For LaRu3SiSb (P-6m2), we look for the strain along [1-100] under uniaxial stress that brings the volume per atom to 18.077 Å³, within 0.008 Å³. Each setting is calculated with PET-OMAD-S, using UPET. The available settings are -0.8, 0, +0.8 and +1.6 %. Runs at other values are not possible.

Starting at 0 %, the value comes out as 18.013 Å³.
So far the result is too low. From physics we know that stretching a crystal usually gives it more volume. Following that, the next run is at +1.6 %, which gives 18.129 Å³.
The linear estimate from the last two runs is about +0.88 %. The nearest setting that can be used is +0.8 %. It gives 18.073 Å³.
The result falls within the tolerance. No further runs are needed.